This search looks for the biaxial strain in the (100) plane that brings the mean nearest-neighbour distance of TiSi (Pnma) to 2.478 Å, within 0.002 Å, using LDA in CP2K. The settings open to us are limited to 0, +1, +2 and +3 %.

The first run, at 0 %, gives 2.446 Å.

Next run: +2 %, chosen because the value is too low and stretching a crystal usually moves its atoms apart. It gives 2.478 Å. The search ends with this run, as the result lies within the tolerance.